We want to find the biaxial strain in the (001) plane at which Ni2PdPtSi4 (Pm) has a volume per atom of 13.55 Å³, give or take 0.02 Å³. The runs use PET-OMat-S in UPET. Calculations are possible at -1.6, -0.8, 0, +0.8 and +1.6 %, and at no other settings.

To begin, we calculate at +0.8 %. The result is 13.84 Å³. The current result is too high. It is known that stretching a crystal usually gives it more volume, so the search continues with 0 %. This gives 13.74 Å³. Going by a straight line through the two latest results, the target should be at roughly -1.52 %. So we take -1.6 %, the nearest available, and obtain 13.54 Å³. The result falls within the tolerance, which completes the search.